This search goes through 12 crystals that contain oxygen to find one whose band gap is 2.2 eV, within 0.1 eV. Candidates are run one at a time with PBEsol in CP2K.

For each candidate, the formation energy is already available from earlier calculations. The values are as follows.

```
candidate            formation energy (eV/atom)
WMoO6 (P2_1)                              -2.15
W3GeSn2O15 (Cm)                           -1.79
BaTiAl2O6 (R32)                           -2.76
ZrSiO4 (Pmn2_1)                           -2.92
Zr2HfGeO8 (Amm2)                          -2.98
MgHfZnSnO6 (R3)                           -2.38
YNbPb2O6 (P4/mmm)                         -2.18
Sr4Bi2O (I4/mmm)                          -1.49
SrLi2Ta2O7 (I4/mmm)                       -2.95
Y2TaNbO8 (C2)                             -3.34
Al2GaInO6 (Cm)                            -2.34
In2SiGeO7 (Cm)                            -1.91
```

For crystals that contain oxygen, earlier results suggest that the band gap is mostly smaller when the formation energy is higher. The choice of candidates follows this trend.

Our first calculation, for BaTiAl2O6, gives a band gap of 1.5 eV. Too low, so we choose a lower formation energy. The next candidate is Y2TaNbO8 (-3.34 eV/atom), which gives 3.6 eV. Drawing a straight line through the last two results, we expect the target near a formation energy of -2.95 eV/atom. The closest remaining candidate is SrLi2Ta2O7 at -2.95 eV/atom, which gives 2.1 eV. This is the crystal the search was looking for.